### Which of the crystals of space group P6_3/mmc has the wanted volume per atom

The volume per atom of 14 crystals of space group P6_3/mmc is not yet known. One with 11.202 Å³, within 0.600 Å³, is wanted. They are calculated one at a time with SCAN in VASP. The mean atomic mass of each candidate is already known:

| candidate | mean atomic mass (u) |
|---|---|
| Mg3In | 46.9 |
| KO | 27.5 |
| CaHBr | 40.3 |
| MgO | 20.2 |
| GaPb3 | 172.8 |
| Pt2Ge | 154.3 |
| Al | 27.0 |
| CsO | 74.5 |
| NaLiO | 15.3 |
| NbNi3 | 67.2 |
| Zr2CS | 56.6 |
| P2Te | 63.2 |
| ZrRu2 | 97.8 |
| TiN | 30.9 |

Earlier results for crystals of space group P6_3/mmc show that a higher mean atomic mass mostly goes with a larger volume per atom. This guides the choice among the candidates. The first calculation, for KO, gives 17.436 Å³. This is above the target. A candidate with a lower mean atomic mass is needed, and NaLiO (15.3 u) is chosen. It gives 10.197 Å³. The linear estimate from the last two results is a mean atomic mass of about 17.0 u. Among the remaining candidates, MgO is nearest, with 20.2 u. The result is 10.853 Å³. This is the crystal that was sought. The search ends.